Among 14 crystals of space group P-3m1, one is sought with a Debye temperature of 483.1 K, within 20.0 K. Since each Debye temperature must be calculated with PET-OMat-S in UPET 0.3.1, the candidates are taken one by one.

The mean nearest-neighbour distance of each candidate is known from earlier calculations and is listed in the following table.

```
candidate   mean nearest-neighbour distance (Å)
ZrHf3Al4N8                                2.140
Ta2NbGe3                                  2.632
CoAgSn2                                   2.647
NiAgSb2                                   2.679
YSc2N3                                    2.311
CuAuSn2                                   2.725
Zr2BC                                     2.392
La3ZnTl2                                  3.354
Ca3SeS2                                   2.889
CoRh                                      2.513
TiWSe2                                    2.590
Zr2RuN3                                   2.220
MnNiP2                                    2.322
Sn3TeSe2                                  3.063
```

Earlier results for crystals of space group P-3m1 show that those with a larger mean nearest-neighbour distance mostly have a lower Debye temperature. This guides the choice of the next candidate. The first candidate is TiWSe2, and its Debye temperature comes out as 376.3 K. Too low. We move to a smaller mean nearest-neighbour distance and take Zr2BC, whose mean nearest-neighbour distance is 2.392 Å. The result is 590.5 K. A linear estimate from the last two results suggests a mean nearest-neighbour distance of about 2.491 Å. The closest remaining candidate is CoRh, at 2.513 Å, which yields 469.6 K. With this value the target of 483.1 K is met within the tolerance, and this crystal is taken as the one sought.